# Looking among crystals that contain cadmium for a set bulk modulus

A bulk modulus of 56.4 GPa, to within 4.0 GPa, is wanted from among 10 crystals that contain cadmium. The bulk modulus is worked out in MACE with MACE-MPA-0, one crystal at a time. The table lists the volume per atom for each candidate, taken from earlier calculations.

```json
[
  {"candidate": "HfCd4SiO8", "structure": "P2/m", "volume per atom (Å³)": 12.464},
  {"candidate": "TaCd2BiO6", "structure": "R-3", "volume per atom (Å³)": 14.198},
  {"candidate": "MgTi2CdO6", "structure": "R3", "volume per atom (Å³)": 11.259},
  {"candidate": "MgZn4CdTe6", "structure": "C2", "volume per atom (Å³)": 31.700},
  {"candidate": "La2MnCdO6", "structure": "R-3", "volume per atom (Å³)": 13.342},
  {"candidate": "MnZn2CdO4", "structure": "Pm", "volume per atom (Å³)": 13.907},
  {"candidate": "Zn4CdO5", "structure": "Imm2", "volume per atom (Å³)": 13.206},
  {"candidate": "Mg2Zn3CdO6", "structure": "Pm", "volume per atom (Å³)": 10.583},
  {"candidate": "Mg6ZnCdO8", "structure": "Cm", "volume per atom (Å³)": 12.689},
  {"candidate": "MgSc2In2CdO8", "structure": "Pm", "volume per atom (Å³)": 13.775}
]
```

Among crystals that contain cadmium, a larger volume per atom has mostly gone with a lower bulk modulus in earlier results. The search uses this as a guide, within crystals that contain cadmium.

Mg2Zn3CdO6 is calculated first and gives 148.7 GPa.

Above the target, so the search moves to a larger volume per atom. MgZn4CdTe6, with 31.700 Å³, gives 41.8 GPa.

That is too low, so next comes a crystal with a smaller volume per atom: TaCd2BiO6, at 14.198 Å³. It gives 137.0 GPa.

The search stops here without a result. The target was 56.4 GPa. Going by the rule and the values gathered, the volume per atom should lie between 14.198 Å³ and 31.700 Å³, yet no candidate still to be tried falls within those bounds. MgZn4CdTe6 came closest, at 41.8 GPa.